The question for this part of the work was at what strain along [001] under uniaxial stress the mean nearest-neighbour distance of ZrCu (Cm) comes to 2.612 Å, within 0.003 Å. We answered it with MEAM calculations in LAMMPS 22 Jul 2025. Our runs are restricted to -4.5, -3, -1.5 and 0 %, which means any answer must come from among these points.

The search opened with a run at -4.5 %, which gave 2.593 Å. Since stretching a crystal usually moves its atoms apart, and the value found so far was too low, the search shifted to -1.5 %, where the result was 2.620 Å. A linear estimate from the latest two points places the target at roughly -2.4 %, and the run at the nearest setting, -3 %, returned 2.607 Å. With the neighbouring settings -3 % and -1.5 % bracketing the target of 2.612 Å but neither result within the tolerance, the search concluded without success. Of the two, -3 % came nearest, at 2.607 Å. Linear interpolation between them gives an estimate of about -2.4 %.